The task is to find the biaxial strain in the (001) plane that brings the density of Si2GeN4 (Imma) to 4.837 g/cm³, within 0.007 g/cm³. Each run is a calculation with SevenNet-0 in SevenNet 0.13.0. Only the settings -0.8, 0, +0.8 and +1.6 % are available for the calculations.

Start with a run at 0 %. This gives 4.853 g/cm³. Physics helps here: stretching a crystal usually lowers its density. The current value is too high. So we move to +1.6 %. Its result is 4.780 g/cm³. The results at 0 % and +1.6 % bracket the target. The next run is at +0.8 %, between the two. This gives 4.816 g/cm³. We cannot hit 4.837 g/cm³ with any available setting. The two neighbours 0 % and +0.8 % bracket it, but both fall outside the tolerance. The closer one is 0 %, which gives 4.853 g/cm³. By linear interpolation, the target corresponds to about +0.35 %.